Among 8 crystals of space group P6/mmm that contain gold, we seek one with a mean nearest-neighbour distance of 2.9052 Å (within 0.0030 Å). Candidates are calculated singly, with PET-OMat-S in UPET 0.3.1, until one meets this. The candidates, with their known mean atomic mass, are listed in the following table.

```
candidate  mean atomic mass (u)
KAu5                     170.66
SrAu5                    178.75
BaAu5                    187.03
RbAu5                    178.39
NaAu5                    167.97
LiAu2                    133.63
LaAu2                    177.62
BaAu2                    177.09
```

The choice is guided by earlier results for crystals of space group P6/mmm that contain gold, in which those with a higher mean atomic mass mostly have a larger mean nearest-neighbour distance as well.

1. We start with LaAu2. Its mean nearest-neighbour distance is 2.9551 Å.
2. Since the value exceeds the target, the next candidate should have a lower mean atomic mass. This is NaAu5, at 167.97 u, which yields 2.8897 Å.
3. The last two results, taken on a straight line, point to a mean atomic mass of about 170.26 u. We therefore take KAu5, whose mean atomic mass of 170.66 u is nearest, and obtain 2.9073 Å.

This is the crystal that was sought, so the search stops after three runs.